Target: an effective hole mass of 1.047 mₑ, within 0.070 mₑ. Candidates: 11 crystals that contain oxygen. Each is calculated in turn with r2SCAN, using VASP.

Each candidate's band gap, as found in earlier calculations, is given in the table.

| candidate | structure | band gap (eV) |
|---|---|---|
| HfSi3O8 | P2/m | 2.350 |
| LaScB2O6 | R-3 | 5.300 |
| HfSi3O8 | Immm | 4.284 |
| SrCaO2 | P4/mmm | 3.830 |
| CaZn5O6 | P3m1 | 1.240 |
| Ba3AsPO8 | R3m | 5.199 |
| TiSi2GeO8 | Immm | 2.143 |
| WMoPb2O8 | I-4 | 3.160 |
| Mg2Sb2O7 | C2/m | 2.914 |
| Tl3AsO3 | R3m | 1.486 |
| LaLuYAlO6 | R3 | 4.575 |

In earlier results for crystals that contain oxygen, band gaps and effective hole masses mostly rise together. A larger band gap thus suggests a larger effective hole mass. First candidate: LaLuYAlO6, with 2.586 mₑ. Too high, so next a crystal with a smaller band gap: HfSi3O8 (P2/m), at 2.350 eV. It gives 1.603 mₑ. To lower the result, the next crystal has a smaller band gap: CaZn5O6, 1.240 eV, giving 0.956 mₑ. A linear estimate puts the target at a band gap of about 1.396 eV. Tl3AsO3, at 1.486 eV, is the nearest remaining candidate and gives 1.027 mₑ. This matches the target of 1.047 mₑ, so this crystal is the one sought. The search ends after four runs.